Searching crystals that contain oxygen for a given effective electron mass

Consider 13 crystals that contain oxygen. Using AM05 in SIESTA, we calculate the effective electron mass candidate by candidate until one reaches 0.20 mₑ within 0.04 mₑ. The table below lists, for each candidate, the band gap obtained in earlier calculations.

| candidate | structure | band gap (eV) |
|---|---|---|
| ZrSi2GeO8 | Cmm2 | 2.078 |
| MgZn4HgO6 | Cm | 0.302 |
| GeSnO4 | P-42_1m | 0.344 |
| ZrHfO4 | P-4m2 | 4.162 |
| Ca3ZnO4 | Cmmm | 3.059 |
| Li2BiPO6 | R3 | 1.084 |
| ZnBe3SeO3 | Pm | 0.684 |
| NaAuO | Cmme | 1.687 |
| Na4SiGeO6 | Cm | 3.313 |
| SrLi2TaNbO7 | I4mm | 1.481 |
| CuScO2 | P6_3/mmc | 2.452 |
| BaSb2O6 | P-31m | 2.679 |
| NaLiTaNbO6 | R3 | 3.075 |

The search is guided by a trend seen in earlier results for crystals that contain oxygen. In these, the ones with a larger band gap mostly have a larger effective electron mass as well.

The first candidate is MgZn4HgO6, and its effective electron mass comes out as 0.12 mₑ. That falls short, so we pick a candidate with a larger band gap, namely ZnBe3SeO3 (0.684 eV), which yields 0.35 mₑ. Joining the last two results by a straight line, we expect the target near a band gap of 0.435 eV. The closest remaining candidate is GeSnO4, at 0.344 eV, which yields 0.15 mₑ. Having completed three runs, we can state the outcome of the exercise. The rule of the search, read against the results obtained, requires a band gap between 0.344 eV and 0.684 eV if the crystal is to reach 0.20 mₑ. Since none of the remaining candidates has a band gap in that range, the search stops here without a match, the nearest result being 0.15 mₑ for GeSnO4.